Using PET-OMAD-S in UPET 0.3.1, I searched 10 crystals of the NiAs type for a Young's modulus of 122.7 GPa, within 3.0 GPa, one calculation at a time. For each candidate, the formation energy is known from earlier calculations. Here are the values.

```
candidate  formation energy (eV/atom)
AlRh                          -0.7629
PdTe                          -0.3529
PdSi                          -0.4715
GaAs                          -0.0237
AlAg                          -0.0925
BiSb                           0.0700
SiGe                           0.2733
PtSn                          -0.5928
InAs                          -0.0202
AlAs                          -0.2616
```

In earlier results for crystals of the NiAs type, a higher formation energy is mostly paired with a lower Young's modulus. I used that pattern to decide which candidate to try.

1. The search opens with PdSi, whose Young's modulus turns out to be 109.5 GPa.
2. The value is too low, so the next candidate has a lower formation energy: PtSn, at -0.5928 eV/atom, giving 124.5 GPa.

So this is the crystal the search was meant to find.